Target: a mean nearest-neighbour distance of 3.0687 Å for La2In8Ir (P4/mmm), within 0.0020 Å. The setting varied is strain along [110] under uniaxial stress, and each run uses r2SCAN in VASP 6.6.1. The choice of setting is confined to -2, -1, 0, +1 and +2 %.

The search starts at +1 %, which gives 3.0808 Å. So far the value is too high. It is known that stretching a crystal usually moves its atoms apart. Accordingly, -1 % is tried next and gives 3.0694 Å. That is close enough to 3.0687 Å, and the search finishes here.